Here the task is to find, among 12 crystals of four elements, a crystal with a volume per atom of 11.31 Å³, within 0.80 Å³. The volume per atom is calculated in SIESTA with PBE, candidate by candidate. For all candidates, the mean atomic mass is known beforehand. It is listed below.

| candidate | structure | mean atomic mass (u) |
|---|---|---|
| Ca2ZrPtO6 | C2/m | 46.2 |
| Hf2Ti2CN3 | Cm | 63.3 |
| Al6CoRhRu4 | P4mm | 60.7 |
| NiPtIr2Si4 | Pm | 93.8 |
| K2TaNbO6 | P4/mmm | 44.8 |
| LaZn2SbO6 | R-3 | 48.7 |
| CsYSO | Pmm2 | 67.5 |
| K2TaNbO6 | Fm-3m | 44.8 |
| K2GaAuI6 | P4/mmm | 110.6 |
| Cd4CuAuSn4 | C2 | 118.5 |
| MgAlNi6C2 | P4/mmm | 42.7 |
| Ni2Ru2SiGe3 | Pm | 70.7 |

Since earlier results for crystals of four elements mostly pair a higher mean atomic mass with a larger volume per atom, the candidates are chosen accordingly.

The search starts with K2TaNbO6 (Fm-3m), which gives 13.05 Å³.

To bring the value down, a crystal with a lower mean atomic mass is needed. MgAlNi6C2, with 42.7 u, gives 11.02 Å³.

This crystal is therefore the one sought, and the search ends.